Here the energy above the undeformed crystal of Lu (hcp) should come out at 0.4 meV/atom, within 0.1 meV/atom. The unknown is the shear strain ε_xz. We search for it with PBEsol runs in the unnamed plane-wave code. Only a fixed set of settings is allowed: +0.29, +0.57, +0.86, +1.14, +1.43, +1.71 and +2 %.

The first run is at +1.43 %. It gives 2.4 meV/atom.

The current value is too high. It is known that the energy rises as the crystal is deformed further. This points towards +1.14 %, which gives 1.5 meV/atom.

Right direction, too small a step. The next run is at +0.86 %, further on, and gives 0.9 meV/atom.

That step went the right way but not far enough. We go further, to +0.57 %. This gives 0.4 meV/atom.

The result falls within the tolerance. No further runs are needed.